We search 11 crystals of three elements for an effective electron mass of 0.29 mₑ, within 0.01 mₑ. Each candidate needs its own calculation. These use PBEsol+D3(BJ) in GPAW. These calculations start from structures relaxed with PBE+D3(BJ).

The band gap of each candidate was calculated earlier. The next table gives these values.

| candidate | structure | band gap (eV) |
|---|---|---|
| ZnCd2Cl6 | C2/m | 3.4 |
| MgCdCl4 | C2/m | 3.7 |
| In2SeS | P-6m2 | 0.4 |
| ZnSnO2 | P4/nmm | 1.2 |
| Sn4Se3S5 | P3m1 | 0.5 |
| ZnSnO2 | P4mm | 1.4 |
| CdHg3I8 | P-42m | 1.2 |
| CaB2I8 | P-3m1 | 1.3 |
| CaCdCl4 | C2/m | 3.6 |
| Sb3AsO6 | P2_1 | 2.9 |
| Cd2HgCl6 | C2/m | 2.5 |

Among crystals of three elements, a larger band gap mostly goes with a larger effective electron mass. This is known from earlier results. It guides the choice of candidates.

The first calculation is for CaB2I8. It gives 0.39 mₑ. This is too high. So we pick a crystal with a smaller band gap: Sn4Se3S5, with 0.5 eV. It gives 0.31 mₑ. We are above the target. Next is In2SeS, with a smaller band gap of 0.4 eV. Its result is 0.09 mₑ. Look at the range of band gap that the search points to. It runs from 0.4 eV to 0.5 eV. This range follows from the results so far and from the rule that guided the search. None of the remaining candidates lies in it. Of all crystals tried in the three runs, Sn4Se3S5 came nearest, at 0.31 mₑ. So the search ends without finding the wanted crystal.